**Screening of crystals of space group Pm by volume per atom**

Among 14 crystals of space group Pm, a crystal with a volume per atom of 15.60 Å³, to within 0.20 Å³, was sought. Candidates were calculated one after another with PET-OMat-S, using UPET. The table below gives the known mean atomic mass of each candidate.

| candidate | mean atomic mass (u) |
|---|---|
| Ti2W2Si3Ge | 77.5 |
| Ni5Pd3Si2Ge6 | 69.0 |
| Ti2NiMoSi4 | 45.3 |
| Ti4Ni4Si3Ge | 48.6 |
| ZrNi2PtSi4 | 64.5 |
| AlGa2InAs4 | 72.6 |
| MnFe4Co3Pt2 | 84.5 |
| Ta3Nb3C2N4 | 75.1 |
| Ni5Pt2IrSi8 | 68.8 |
| ZrHfTa2Si4 | 93.0 |
| Pt4RuMoSi6 | 95.5 |
| ZrNbNi2 | 75.4 |
| HfNiPt2Si4 | 92.5 |
| Si8GeC7 | 23.8 |

Earlier results for crystals of space group Pm showed that those with a higher mean atomic mass mostly had a larger volume per atom, and this guided the choice of candidates.

1. The search began with ZrHfTa2Si4, which gave a volume per atom of 16.35 Å³.
2. The value lay above the target, so the search moved to a lower mean atomic mass. For MnFe4Co3Pt2, with 84.5 u, the calculation gave 12.67 Å³.
3. A straight line through the last two results put the target at a mean atomic mass of about 91.3 u. Of the candidates left, HfNiPt2Si4 came nearest, at 92.5 u, and it gave 15.50 Å³.

This result identified the crystal that had been sought, after three runs.